# Finding the pressure at which Hg2TeSe (R-3m) reaches a target mean nearest-neighbour distance

Using VASP with PBE, the search determines the pressure at which the mean nearest-neighbour distance of Hg2TeSe (R-3m) equals 2.950 Å, within a tolerance of 0.002 Å. Calculations are limited to a fixed set of settings, namely 0, 0.5, 1 and 1.5 GPa.

The first run, at 1.5 GPa, gives 2.935 Å. The latest result is too low. The next setting is taken from the side indicated by the fact that pressure usually brings the atoms closer together, so the search proceeds to 1 GPa, where the value is 2.944 Å. Following a straight line through the previous two runs, the target should lie near 0.67 GPa. The nearest setting that can be used is 0.5 GPa, and it yields 2.953 Å. The search ends without a setting that satisfies the tolerance. Its best result comes from 0.5 GPa, at 2.953 Å. Since the target of 2.950 Å falls between the values for the adjacent settings 0.5 GPa and 1 GPa, a linear estimate between them puts the matching setting near 0.67 GPa.

The following table gathers the runs from the preceding steps, kept in the order in which they were made.

```
pressure (GPa)  mean nearest-neighbour distance (Å)
1.5                                           2.935
1                                             2.944
0.5                                           2.953
```